## Finding the share of N replaced by C that gives Si3N4 (P6_3/m) the wanted maximum gap near the Fermi level

Goal: find the share of N replaced by C at which Si3N4 (P6_3/m) has a maximum gap near the Fermi level of 2.3 eV, give or take 0.1 eV. Method: PBEsol in VASP. The settings we could run are 0, 3.12, 6.25 and 12.5 %. Nothing in between was computed.

Starting point 0 %, result 4.2 eV. The value from the first run is too high, and that run used the end setting of the range. So the only settings worth trying are on the opposite side. With 6.25 % the result is 2.6 eV.

Good direction, too small a step. At 12.5 % the result is 2.4 eV. This one is inside the tolerance, and the search ends with three runs.

A summary of each run follows, listed in the order it was done.

```
share replaced (%)  max. gap near the Fermi level (eV)
0                                                  4.2
6.25                                               2.6
12.5                                               2.4
```